## Screening crystals that contain scandium for a given band gap

The aim of this search is a band gap of 3.0 eV within 0.1 eV among 11 crystals that contain scandium. The band gap of each candidate was calculated individually with PBE in CP2K. The formation energy of each candidate is known from earlier calculations and is listed below.

```
candidate	formation energy (eV/atom)
Sc3GaN4 (I4/mmm)	-1.45
Sc4InN5 (R3m)	-1.28
Sc2GaN3 (Cm)	-1.30
ScZn3InO6 (R3m)	-1.88
Sc3Zr3FeTe2 (Amm2)	-0.57
Sc2BiP (R-3m)	-1.11
ScAl2P3 (P-6m2)	-0.73
Sc2TiGeO7 (Cmc2_1)	-2.69
Y9Sc2InN12 (C2/m)	-1.58
Sc3AlGa2N6 (C2/m)	-1.12
ScInO3 (Cm)	-2.45
```

Earlier results for crystals that contain scandium show that those with a higher formation energy mostly have a smaller band gap. I used this to guide the choice of the next candidate. The band gap of ScZn3InO6, the first candidate, is 1.3 eV. The value is below the target. Moving to a lower formation energy, I calculated Sc2TiGeO7, whose formation energy is −2.69 eV/atom, and found 3.0 eV. With this result, the crystal meets the target value 3.0 eV, and no further candidates were needed.